Screening films that contain germanium by electron affinity

Using LDA in Quantum ESPRESSO, we calculate the electron affinity of 15 films that contain germanium one at a time until one lies within 0.09 eV of 5.64 eV. Known values of the band gap from earlier calculations are given for all candidates in the table below.

```
candidate,crystal structure,film,band gap (eV)
Si2GeSn(100),Pmma,"6.0 Å, H-capped",0.661
SiGe4(100),C2/m,"11.4 Å, H-capped",0.903
SiGeO4(100),P-42_1m,8.5 Å,3.102
SiGe(001),Pmma,"22.0 Å, H-capped",0.560
SiGeN2O(010),Cc,5.6 Å,2.018
Si3Ge(11-20),P3m1,"9.6 Å, H-capped",1.185
GeSn2C(11-20),R3m,3.9 Å,0.483
ZnGeN2(100),Pna2_1,13.5 Å,1.087
Ge3N4(0001),P6_3/m,6.1 Å,1.247
CsLiGeCl6(111),–,"11 Å, Li at the surface",1.757
GeO2(101),rutile,4.8 Å,3.412
Si2Ge3Sn(010),Imm2,"12.0 Å, H-capped",0.513
Si2Ge2SnC(100),Imm2,3.8 Å,0.821
SiGe2C(11-20),R3m,3.5 Å,0.654
CsAgGeCl6(111),–,"11 Å, Ag at the surface",1.407
```

Within films that contain germanium, earlier results show that the electron affinity is mostly larger when the band gap is larger. Candidates are chosen with this in mind.

The first candidate is SiGe2C(11-20). Its electron affinity comes out as 4.38 eV.

This is too low, so the next candidate has a larger band gap: SiGeN2O(010), with 2.018 eV. It gives 4.60 eV.

We need a higher value and therefore a larger band gap. The next candidate, SiGeO4(100) (3.102 eV), yields 5.58 eV.

With this result the target of 5.64 eV is met, and the search among the crystals is complete.